We look for a crystal with a minimum direct gap of 1.76 eV, within 0.10 eV, among 12 crystals that contain carbon. Candidates are calculated one at a time with r2SCAN, using VASP.

The following table gives the formation energy of the candidates, based on earlier calculations.

```
candidate,formation energy (eV/atom)
Si5PbC6 (P31m),-0.013
Rb2CO3 (P6_3/mcm),-1.844
ZrSi2Ge2C (Imm2),0.038
BaC2 (I4/mmm),-0.143
CdAgHCO3 (P-6m2),-0.837
ScAl3C3 (P6_3/mmc),-0.555
Si6SnC7 (R3m),-0.114
Si7GeC8 (Cm),-0.273
Cd4CCl4 (I4/mmm),-0.484
SiC2 (Imm2),0.134
SrCaC2O6 (Pmc2_1),-2.473
CdSe3C (R-3c),0.150
```

Since earlier results for crystals that contain carbon mostly pair a higher formation energy with a smaller minimum direct gap, the formation energy of each candidate serves as a guide to its minimum direct gap.

The search begins with Cd4CCl4. Its minimum direct gap is 1.35 eV.

Since the value is too low, the next choice is ScAl3C3, with a lower formation energy of -0.555 eV/atom. The result is 1.70 eV.

This is the crystal the search was looking for.